Which of 10 crystals that contain oxygen has an effective electron mass of 0.8 mₑ, within 0.1 mₑ? To answer this, candidates are calculated one after another with HSE06 in VASP. Earlier calculations give the following values of minimum direct gap for the candidates.

```
candidate	structure	minimum direct gap (eV)
Ta2O5	C2/m	4.9
TiZnO3	I4/mcm	3.1
Ca2SnO4	I4/mmm	5.1
Cs2Ge2O3	R-3m	1.8
Na2InH4ClO4	P4/nmm	5.2
CdSnO3	R3c	2.5
HfSiO4	I4_1/amd	7.6
AlHgNO	Pmma	3.2
ScAlGa2O6	C2/m	3.6
NaSr2AuO4	P4/mmm	3.2
```

For crystals that contain oxygen, earlier results show that a larger minimum direct gap mostly goes with a larger effective electron mass, and the choice of candidates followed this trend.

The first candidate is AlHgNO, and its effective electron mass comes out as 0.6 mₑ. The value lies below the target. The next candidate, ScAlGa2O6, has a larger minimum direct gap of 3.6 eV and gives 0.4 mₑ. The result for ScAlGa2O6 moved away from the target, against the rule of thumb, so the minimum direct gap is not all that counts. The search continues. Since the value is too low, the next candidate is Ta2O5, with a larger minimum direct gap of 4.9 eV. Its result is 0.7 mₑ. The search stopped here, since this crystal gives the required value within the tolerance.